Which of 9 crystals of four elements has an effective hole mass of 0.548 mₑ, within 0.080 mₑ? The effective hole mass is calculated with SCAN in VASP, one candidate at a time.

Before the search, we gather the band gap of each candidate from earlier calculations into a table.

```
candidate           band gap (eV)
Y2AlGaN4 (I-4)                3.1
SiGeSn2O8 (Pmmm)              1.8
KGaSiO4 (P6_3)                4.6
ZrTiSn2O6 (P4mm)              1.3
SrTiAl2O6 (P4/mmm)            0.5
LaScAl2O6 (P-3m1)             3.9
ScAl2BiO6 (R3)                3.3
Mg4HfSiO8 (F-43m)             5.2
Zr4NiPt3Ge4 (R3m)             1.1
```

We can be guided by a trend seen before in crystals of four elements: those with a larger band gap mostly have a larger effective hole mass. For the first candidate, ScAl2BiO6, we obtain an effective hole mass of 1.545 mₑ. Too high. We therefore choose ZrTiSn2O6, whose band gap is smaller (1.3 eV), and find 0.501 mₑ. We have found the crystal we were looking for, which ends the search.